**Finding the biaxial strain in the (0001) plane that gives Ru (hcp) a chosen density**

At which biaxial strain in the (0001) plane does the density of Ru (hcp) come to 11.770 g/cm³? The tolerance is 0.030 g/cm³. To answer this, I ran GFN1-xTB calculations in tblite. The set of possible settings is 0, +1, +2 and +3 %, and no others can be run.

The first calculation is at +2 %. The result is 11.589 g/cm³. So far the result is too low. Since stretching a crystal usually lowers its density, the next setting should be 0 %. The run with 0 % gives 11.946 g/cm³. Following a straight line through the last two points, the target lies near +1.0 %. The next run is therefore at +1 %. It gives 11.765 g/cm³. The result matches 11.770 g/cm³ within the tolerance. So the search stops after three runs.